The target is a formation energy of −1.52 eV/atom, within 0.09 eV/atom. There are 13 crystals that contain cadmium to choose from. Each is calculated in turn with PBEsol in Quantum ESPRESSO. The candidates and their known mean atomic masses are listed below.

| candidate | structure | mean atomic mass (u) |
|---|---|---|
| Cs2CdSeSO6 | R-3m | 53 |
| Mg6CdO7 | I4/mmm | 26 |
| Zn4Cd4Te7Se | P3m1 | 105 |
| SrCd3O4 | R-3m | 61 |
| Ga2CdO4 | spinel | 45 |
| Mg2ZnCd4Se7 | R3m | 80 |
| AlCd2Ni | Pm | 78 |
| CdF2 | P3_121 | 50 |
| Be3CdTe4 | P-43m | 81 |
| Al2CdPd | Heusler | 68 |
| CdCN2 | R-3m | 38 |
| CdSiAs2 | I-42d | 73 |
| MgZn2CdSi2O8 | C2 | 32 |

Earlier results for crystals that contain cadmium show a trend. Those with a higher mean atomic mass mostly have a higher formation energy. We use this to guide the choice.

First, Mg6CdO7 is calculated. The result is −2.48 eV/atom. This is too low, so the next candidate has a higher mean atomic mass: Cs2CdSeSO6, with 53 u. It gives −1.47 eV/atom. This matches the target of −1.52 eV/atom. The search stops with this crystal.